Which of 11 crystals of space group P3m1 that contain nitrogen has a transverse speed of sound of 4.9 km/s, within 0.2 km/s? Candidates are calculated one at a time with PBE in VASP 6.6.1.

For all candidates the mean atomic mass is known in advance. The values are:

| candidate | mean atomic mass (u) |
|---|---|
| AlBPN | 21 |
| HgSiSbN | 91 |
| B2PN | 17 |
| HgSiAsN | 79 |
| ScAl2InN4 | 34 |
| HgSiBiN | 113 |
| ScInN2 | 47 |
| HgSiPN | 68 |
| Al2InN3 | 35 |
| ZnSiN2 | 30 |
| Ga3AlN4 | 37 |

Earlier results for crystals of space group P3m1 that contain nitrogen show that those with a higher mean atomic mass mostly have a lower transverse speed of sound. This was used to guide the choice.

ScAl2InN4 is calculated first. Its transverse speed of sound is 4.0 km/s.

Since the value is too low, the next candidate should have a lower mean atomic mass. AlBPN (21 u) is chosen and gives 6.3 km/s.

A straight line through the last two results puts the target at a mean atomic mass of about 29 u. Of the crystals left, ZnSiN2 comes nearest, at 30 u, and gives 4.4 km/s.

Based on the results and the rule used to guide the search, the crystal sought should have a mean atomic mass between 21 u and 30 u. None of the remaining candidates falls within these limits, so the search was stopped. The nearest value came from ZnSiN2 (4.4 km/s).